Target: an effective hole mass of 1.5 mₑ, within 0.1 mₑ. Candidates: 8 crystals of four elements. Method: r2SCAN in GPAW 26.7.0, one candidate per run. All calculations used geometries relaxed beforehand with r2SCAN+D3(BJ).

Values of band gap for each candidate, from earlier calculations, are listed below.

```
candidate	structure	band gap (eV)
AgCNO	P2_1/m	3.37
NbSeSBr2	C2/m	1.21
Pt2SnSe4S2	C2	0.93
AgBiSCl2	Cmcm	1.33
Ga8Te3Se3S2	Pm	1.10
Al2Ga6TeSe7	P3m1	0.86
Ga2In2Se3S	Cm	1.09
Al8Te3Se3S2	Pm	1.27
```

The selection uses a trend from earlier results for crystals of four elements: where the band gap is larger, the effective hole mass is mostly larger. For Al2Ga6TeSe7, the first candidate, the calculated effective hole mass is 0.3 mₑ. Below target. Next is AgCNO, with a larger band gap (3.37 eV). Result: 1.6 mₑ. The crystal therefore matches the target, and no further candidates are needed.